## Matching a set Debye temperature within a group of crystals of three elements

We look among 17 crystals of three elements for a Debye temperature of 793.1 K within 20.0 K, calculating one candidate after another with PET-MAD-S 1.6 in UPET 0.3.1.

Known mean atomic mass of each candidate:

```
candidate  structure  mean atomic mass (u)
ZrV3C4          R-3m                    37
Al2SeS        Pmn2_1                    41
NbCu3S4        P-43m                    51
Ga5InSb6        P3m1                    99
LaYP2         P4/mmm                    72
HfPdGe2       P4/mmm                   108
ScAlAs2         P3m1                    55
ScZnAu      P6_3/mmc                   102
GaIn6P7          R3m                    70
HfNbN2          Pmm2                    75
PtSn3S8         R-3m                    67
Sc2GaN3       I4/mmm                    34
ZrCuN2          P3m1                    46
Ga2InN3        P-3m1                    49
Si4GeSn         P3m1                    51
Li3SbTe4        Cmmm                    82
Mg4CdSe5         R3m                    60
```

In earlier results for crystals of three elements, mean atomic masses and Debye temperatures mostly move in opposite directions, a higher mean atomic mass going with a lower Debye temperature. This guides the choice.

The first run, for HfNbN2, gives 617.6 K. The result is too low. ScAlAs2, with the lower mean atomic mass of 55 u, follows and gives 209.9 K. The rule of thumb fails for ScAlAs2: its result is further from the target. Mean atomic mass does not settle it, so the search continues. Since the value is too low, the next candidate should have a lower mean atomic mass. We take ZrV3C4 (37 u) and find 806.5 K. The result meets 793.1 K within the tolerance, and this crystal is the one looked for.